Starting from 11 crystals that contain lithium, candidates were calculated one by one with MACE-MPA-0+D3(BJ) in MACE to find one with a volume per atom of 35.0 Å³, within 0.7 Å³.

Known values of mean atomic mass for the candidates are listed below.

\begin{tabular}{lr}
\hline
candidate & mean atomic mass (u) \\
\hline
Ba2LiReO6 (Fm-3m) & 56.38 \\
LiHO (R3m) & 7.98 \\
CsLiTaNbO6 (R3m) & 50.97 \\
CsLi2Cl3 (Cmcm) & 42.19 \\
Cs2LiLaBr6 (Fm-3m) & 89.11 \\
Li2GeS3 (Cmc2\_1) & 30.45 \\
LiCoO2 (R-3m) & 24.47 \\
LiAgCl2 (P4/mmm) & 46.43 \\
LiInSe2 (R3m) & 69.93 \\
Li2ICl (P4mm) & 44.06 \\
LiNbS2 (P6\_3/mmc) & 40.99 \\
\hline
\end{tabular}

Candidates were chosen using a trend seen in earlier results for crystals that contain lithium, where a higher mean atomic mass mostly came with a larger volume per atom.

1. The search began with Li2ICl, whose volume per atom came out as 22.7 Å³.
2. Since the value was too low, LiInSe2 was calculated next, as its mean atomic mass of 69.93 u was higher. The result was 25.6 Å³.
3. To raise the value, a higher mean atomic mass was needed. Cs2LiLaBr6, with a mean atomic mass of 89.11 u, came next and gave 35.3 Å³.

The value was within the tolerance, so this crystal was taken as the result of the search.